# Finding a suitable transverse speed of sound among crystals that contain niobium

Using PET-MAD-S 1.6 in UPET, we calculate the transverse speed of sound of 16 crystals that contain niobium one at a time until one reaches 2.35 km/s, within 0.10 km/s. Earlier calculations provide the mean nearest-neighbour distance for all of the candidates, summarised in the table that follows.

| candidate | mean nearest-neighbour distance (Å) |
|---|---|
| Zr2TiNbN4 (C2/m) | 2.1953 |
| TaNbW2Si6Ge2 (Pm) | 2.6302 |
| TaNbMo2 (P2/m) | 2.7786 |
| TiNbCN (P4/mmm) | 2.1849 |
| NbMoN2 (P-31m) | 2.2009 |
| Ta2NbN3 (P-62c) | 2.0741 |
| Ta5NbN6 (Cm) | 2.0756 |
| TiNb2AlC2 (P6_3/mmc) | 2.2798 |
| TiNbMo2 (Heusler) | 2.7778 |
| NbV2CN2 (Amm2) | 2.0426 |
| TaNbVN3 (P-6) | 2.0628 |
| TaNbC2 (Imm2) | 2.2738 |
| TaNb7 (I4/mmm) | 2.8641 |
| Nb2Mo2Si7Ge (P4mm) | 2.6000 |
| Nb2W3 (Fmmm) | 2.7546 |
| TiNbPtRu (P4mm) | 2.6681 |

Earlier results for crystals that contain niobium show that those with a larger mean nearest-neighbour distance mostly have a lower transverse speed of sound. This trend guides the choice among the candidates.

For NbMoN2, the first candidate, the calculated transverse speed of sound is 4.60 km/s. Since the value is too high, we move to a crystal with a larger mean nearest-neighbour distance, namely TaNbMo2 at 2.7786 Å. Its result is 2.37 km/s. This crystal is therefore the one being looked for, and the search stops.